The question addressed was at which share of P replaced by As the lattice parameter c of Ta2WMoP4 (Cm) attains 8.6601 Å, within 0.0040 Å. It was answered by r2SCAN calculations performed with VASP. The accessible settings are restricted to 0, 8.33, 12.5 and 25 %, and no runs are possible at any other value.

The search was started at 0 %. The result was 8.6202 Å. A value below the target was obtained in the first run, which used a setting at one end of the range. The search is therefore continued on the one remaining side, with 8.33 %. The result is 8.6474 Å.

A straight line through the last two runs reaches the target at about 12.2 %. The nearest available setting, 12.5 %, was used next and gave 8.6590 Å. The tolerance is met, and the search is concluded with three runs in total.